Searching crystals that contain indium for a target band gap

Among 14 crystals that contain indium, we want one whose band gap is 0.998 eV, within 0.060 eV. The band gap is calculated for each candidate in turn, with r2SCAN+D3(BJ) in GPAW. The geometries were taken as relaxed with PBEsol, a different method from the one used for these results.

Here is the known mean atomic mass for every candidate.

```
candidate,mean atomic mass (u)
LaIn3 (Cu3Au type),120.84
In2Cu (antifluorite),97.73
InAs (wurtzite),94.87
AlInSbAs (Pmm2),84.62
Cs2InAgCl6 (Fm-3m),70.12
AlGa3In2As6 (Cm),76.28
Al2InN3 (I-4m2),35.13
GaInSbAs (Pmm2),95.31
Al2Ga3InAs6 (Cm),68.96
AlGaIn2Se6 (P-6m2),80.02
In2AsP (P-4m2),83.88
In2SeS (Pmn2_1),85.17
InAg (P4/mmm),111.34
AlInAsP (Pmm2),61.92
```

Within crystals that contain indium, the band gap is mostly smaller when the mean atomic mass is higher, based on earlier results. We lean on that here.

Our first run is on In2Cu, which gives 0.000 eV. Since the value is too low, we try Al2Ga3InAs6, which has a lower mean atomic mass of 68.96 u. Result: 1.014 eV. The search is done, since this crystal is the match. Total: two runs.